### Solution: choosing one of the crystals of space group P-62m by its Young's modulus

Problem: which of 17 crystals of space group P-62m has a Young's modulus of 500.47 GPa, within 20.00 GPa? I calculate the Young's modulus with PBEsol in the unnamed plane-wave code, one candidate at a time.

Here is the mean nearest-neighbour distance of each candidate as known from earlier calculations.

```
candidate    mean nearest-neighbour distance (Å)
TiNbGe                                    2.5937
HfNb2Mo3N6                                2.1832
HfIrSi                                    2.5489
ZrPdSi                                    2.5858
TaMoSi                                    2.5455
Mg6SeS5                                   2.5829
Ca3Ag3AsP2                                2.7375
Ti3Ta3SiGe2                               2.5732
Zr3Al3Ag2Pd                               2.6661
Ca6SeS5                                   2.8298
Hf2NbMo3N6                                2.1852
Al2Ir                                     2.5693
YAgSi                                     2.7465
Fe6Ge2B                                   2.2477
CaLiP                                     2.7355
Pt5Mo                                     2.7436
ThAlRh                                    2.7808
```

In earlier results for crystals of space group P-62m, the Young's modulus is mostly lower when the mean nearest-neighbour distance is larger. This tells me which candidate to try.

1. First I calculate ZrPdSi: 213.58 GPa.
2. The result is below the target. Next I try HfNb2Mo3N6, whose mean nearest-neighbour distance is smaller (2.1832 Å), and obtain 501.46 GPa.

That is within tolerance: 501.46 GPa for HfNb2Mo3N6. I made two runs to get here.